## Tuning the band gap of Ba2ZrSnO6 (P4/mmm) through the strain along [110] under uniaxial stress

The question was at which strain along [110] under uniaxial stress the band gap of Ba2ZrSnO6 (P4/mmm) reached 3.56 eV, within 0.02 eV. We answered it with revTPSS calculations in VASP 6.6.1. We did not relax the structures here. That had been done earlier with PBEsol. We could run the calculations at -2, -1, 0, +1 and +2 % and at no other settings.

The first run was at 0 %. It gave 3.64 eV. That was too high. One run did not show which way to go, so we tried +2 %. It gave 3.47 eV. We drew a straight line through the last two results. It hit the target near +0.9 %. We ran the closest setting, +1 %, and got 3.56 eV. The result was close enough to the target of 3.56 eV. The search ended after three runs.